The question was which of 9 crystals of space group I4/mmm had an elastic constant C11 of 24.79 GPa, within 6.00 GPa. The elastic constant C11 was calculated for one candidate at a time with PBEsol in CP2K 2026.2.

The following table lists the volume per atom of every candidate, as obtained in earlier calculations.

```
candidate  volume per atom (Å³)
TiAl3                     15.73
Ta2Te5                    49.77
K5Sr2Bi3                  43.88
NbAl3                     15.80
SnPb4Te5                  34.15
Sr4Sb2O                   30.48
Li3Cl2F                   14.20
Bi2TeO2                   20.73
In                        26.01
```

Among crystals of space group I4/mmm, a larger volume per atom had mostly gone with a lower elastic constant C11 in earlier results. The choice was guided by this. The calculation for Bi2TeO2, the starting candidate, gave 139.61 GPa. To bring the value down, K5Sr2Bi3 was calculated next, its volume per atom being 43.88 Å³ and thus larger. The result was 28.32 GPa. The crystal therefore met the requirement, and the search stopped here.